Calculations with LDA in VASP 6.6.1 were made, one candidate at a time, to find which of 11 crystals of space group Pm reached a minimum direct gap of 0.5 eV, within 0.1 eV. Relaxation of the crystal structures had been carried out beforehand with PBEsol.

The mean atomic mass of each candidate was already known and is listed in the following table.

<table>
<tr><th>candidate</th><th>mean atomic mass (u)</th></tr>
<tr><td>AlGa3SbAs3</td><td>73</td></tr>
<tr><td>MgZnCd2S4</td><td>55</td></tr>
<tr><td>TiSi2Ge3N8</td><td>31</td></tr>
<tr><td>ZrTi2Pb3O9</td><td>64</td></tr>
<tr><td>HfSi2Ge3N8</td><td>40</td></tr>
<tr><td>SiGe5N8</td><td>36</td></tr>
<tr><td>Al3InAs3P</td><td>56</td></tr>
<tr><td>HfSiGe2O8</td><td>40</td></tr>
<tr><td>Ge3Sn3N8</td><td>49</td></tr>
<tr><td>ZrSi2Ge3N8</td><td>34</td></tr>
<tr><td>Si3Ge3N8</td><td>30</td></tr>
</table>

Among crystals of space group Pm, earlier results had shown that a higher mean atomic mass was mostly accompanied by a smaller minimum direct gap. I used this to choose the next candidate.

The search began with ZrSi2Ge3N8, which gave 2.3 eV.

To bring the value down, the search moved to a higher mean atomic mass: ZrTi2Pb3O9, with 64 u, gave 2.2 eV.

The result was too high. A candidate with a higher mean atomic mass was therefore chosen, AlGa3SbAs3 at 73 u, and it gave 0.2 eV.

The closest value obtained was 0.2 eV, for AlGa3SbAs3. The results up to that point, read together with the rule used to choose candidates, indicated that the wanted crystal would have a mean atomic mass between 64 u and 73 u. Because no remaining candidate had a mean atomic mass within that range, the search was concluded after three runs without a match.